## Crystals of space group Cm that contain nitrogen screened by band gap

We seek, among 15 crystals of space group Cm that contain nitrogen, one whose band gap is 2.202 eV within 0.100 eV, calculating the band gap of one candidate at a time with LDA in SIESTA. Before these calculations, the structures had been relaxed with PBE.

Each candidate, with its mean atomic mass, which is already known:

```
candidate,mean atomic mass (u)
YSc2AlN4,32.7
GaIn5N6,60.7
ScAlIn2N4,44.7
Y2GaBN4,39.3
AlGaIn3As3N2,69.4
YAlGaN3,37.9
Sc2AlGaN4,30.3
ScAl3N4,22.7
Al6AsPN4,27.0
YAlIn2N4,50.2
GaAl3N4,25.8
ScBN2,20.9
Ga3InN4,47.5
AlGaIn3P3N2,56.2
AlGaIn3Sb3N2,83.4
```

Trend for crystals of space group Cm that contain nitrogen from earlier results: higher mean atomic mass, mostly smaller band gap. The candidates are chosen accordingly. First candidate: GaIn5N6, with a band gap of 0.000 eV. Too low, so a crystal with a lower mean atomic mass is next: Sc2AlGaN4, with mean atomic mass 30.3 u. It gives 0.897 eV. Below the target, so the choice moves to a lower mean atomic mass. ScAl3N4 (22.7 u) gives 3.686 eV. A straight line through the last two results puts the target at a mean atomic mass of about 26.7 u. Nearest among those left: Al6AsPN4 (27.0 u), which gives 2.136 eV. This meets the target of 2.202 eV, so the search ends with this crystal.